Using PBEsol in VASP 6.6.1, we calculate the effective electron mass of 12 crystals of space group Pm one after the other until one of them comes within 0.02 mₑ of 0.13 mₑ.

We start from results that are already available. Earlier calculations give the following values of band gap for the candidates.

```
candidate    band gap (eV)
Mg2ZnCdS2O2           1.23
BaCaZrHfO6            3.51
ScAl3Ga4N8            2.72
Rb2S3N2O3             1.14
MgZn2SnO4             1.08
Al5GaSbAs5            0.72
ScAl6GaN8             3.61
Zn4CdHgS6             1.13
Zn4Te3Se              0.80
MgGa2SnN4             0.88
YAl3Ga3InN8           1.89
CsSrBr2Cl             4.36
```

In crystals of space group Pm, as earlier results show, the effective electron mass is mostly larger when the band gap is larger. This served as our guide in the search. We start with Al5GaSbAs5, which gives 0.10 mₑ. Since the value is too low, the next choice is MgGa2SnN4, with a larger band gap of 0.88 eV. Its result is 0.13 mₑ. Since this crystal meets the target, we stop here.